# Finding a crystal with a chosen transverse speed of sound among crystals of space group P4/mmm

The search looks among 13 crystals of space group P4/mmm for one with a transverse speed of sound of 2.839 km/s, to within 0.080 km/s. Candidates are calculated one after the other with PBEsol in VASP.

The following values of mean nearest-neighbour distance come from earlier calculations on the candidates.

| candidate | mean nearest-neighbour distance (Å) |
|---|---|
| MgZn | 2.821 |
| ScAlIn2 | 3.057 |
| ZrHfB2 | 2.412 |
| CdPtS2 | 2.578 |
| AlIr2W | 2.626 |
| CsKNb2O6 | 2.186 |
| Ta2NbMo3 | 2.766 |
| FeNi | 2.467 |
| NbAu3 | 2.860 |
| BaTi2SnO6 | 2.124 |
| MgPbSe2 | 2.922 |
| BaSrO2 | 2.677 |
| TiNbPb2O6 | 2.131 |

For crystals of space group P4/mmm, earlier results suggest that the transverse speed of sound is mostly lower where the mean nearest-neighbour distance is larger. The choice of candidates follows this trend. The calculation for CsKNb2O6, the first candidate, gives 4.543 km/s. That is too high, so a crystal with a larger mean nearest-neighbour distance comes next: MgZn, whose mean nearest-neighbour distance is 2.821 Å. It gives 1.997 km/s. By a linear estimate from the last two results, the target lies near a mean nearest-neighbour distance of 2.611 Å. The closest remaining candidate is AlIr2W (2.626 Å), which gives 3.159 km/s. A straight line through the last two results puts the target at a mean nearest-neighbour distance of about 2.680 Å. Among the crystals left, BaSrO2 comes nearest, at 2.677 Å, and gives 2.857 km/s. This is the crystal the search was looking for, found after four runs.